The goal is to find the biaxial strain in the (0001) plane at which the volume per atom of In6Sb2As3P (P3m1) comes to 29.5 Å³, give or take 0.1 Å³. The tool for this is PBE, run in GPAW. The calculations could be run only at -3.6, -2.4, -1.2 and 0 %.

We start at 0 %. The result is 31.0 Å³.

The value stands too high at this point. Because stretching a crystal usually gives it more volume, the right move is clear. The search goes to -1.2 %. There it finds 30.5 Å³.

A linear estimate from the last two runs puts the target near -3.6 %. We run at -3.6 %, the nearest setting. The result is 29.4 Å³.

That counts as a match for 29.5 Å³. The search stops after three runs.